Which of 17 crystals that contain aluminium has an elastic constant C33 of 194.52 GPa, within 9.00 GPa? The elastic constant C33 was calculated with MACE-MPA-0 in MACE 0.3.16, one candidate at a time. The mean nearest-neighbour distance of each candidate is known from earlier calculations and listed below.

| candidate | structure | mean nearest-neighbour distance (Å) |
|---|---|---|
| Hf2TaAlO8 | I-4 | 1.9083 |
| AlInAs2 | P-4m2 | 2.5391 |
| AlGa2Sb3 | P3m1 | 2.6827 |
| TiAl2Mo3C2 | P3m1 | 2.2693 |
| Mg2AlInO5 | P6_3/mmc | 1.9551 |
| Nb3Al | R-3m | 2.8088 |
| AlIn2AsP2 | I-4m2 | 2.5097 |
| HfTi3Al2C2 | P3m1 | 2.3241 |
| AlIn2Sb2P | P3m1 | 2.6132 |
| YSc2Al2P5 | R3m | 2.6012 |
| AlInBiP | R3m | 2.5303 |
| ZnAl4Ni | I422 | 2.5442 |
| Sc2AlInN4 | P-4m2 | 2.0492 |
| AlAuTe2 | P-3m1 | 2.9138 |
| Al2O3 | R-3c | 1.8726 |
| AlIn2N3 | I-4m2 | 2.0537 |
| AlFeMo | I4mm | 2.4989 |

Within crystals that contain aluminium, the mean nearest-neighbour distance and the elastic constant C33 have mostly moved in opposite directions in earlier results: a larger mean nearest-neighbour distance, a lower elastic constant C33. That helps decide where to look. The first candidate is HfTi3Al2C2, whose elastic constant C33 comes out at 229.53 GPa. Too high, so we looked for a larger mean nearest-neighbour distance. The choice is AlFeMo, whose mean nearest-neighbour distance is 2.4989 Å, and the result is 261.77 GPa. Here AlFeMo moved the result away from the target, against expectation from the rule of thumb. The mean nearest-neighbour distance alone does not settle it, and we go on. Since the value is too high, the next candidate should have a larger mean nearest-neighbour distance. That is AlGa2Sb3, at 2.6827 Å, and it yields 97.60 GPa. Drawing a straight line through the two most recent results gives a mean nearest-neighbour distance of roughly 2.5742 Å. Among those left, YSc2Al2P5 (2.6012 Å) is nearest, and its result is 167.94 GPa. A straight line through the last two results puts the target at a mean nearest-neighbour distance of about 2.5704 Å. Of the crystals left, ZnAl4Ni comes nearest (2.5442 Å), and it gives 194.26 GPa. That settles it. This crystal is the one looked for, after five runs in total.